### Finding the pressure that gives Ni3Ge (Cu3Au type) a chosen minimum optical phonon frequency

For Ni3Ge (Cu3Au type), we search for the pressure that brings the minimum optical phonon frequency to 185 cm⁻¹, allowing a deviation of 1 cm⁻¹. All runs use PET-OMAD-S in UPET. Only the following settings are available for runs: 0, 2, 4, 6 and 8 GPa.

The first run, at 0 GPa, gives 173 cm⁻¹.

An initial calculation at the limit of the range gave a value below the target. Only settings in one direction are therefore left, and 4 GPa follows with 180 cm⁻¹.

Drawing a straight line through the last two results, we expect the target near 6.9 GPa. We run at 6 GPa, the closest setting available, and obtain 183 cm⁻¹.

If the value changes linearly, the target lies at about 7.3 GPa. So we take 8 GPa, the nearest setting, and find 186 cm⁻¹.

The value falls within the tolerance, so no further runs are needed. In all, the search took four runs.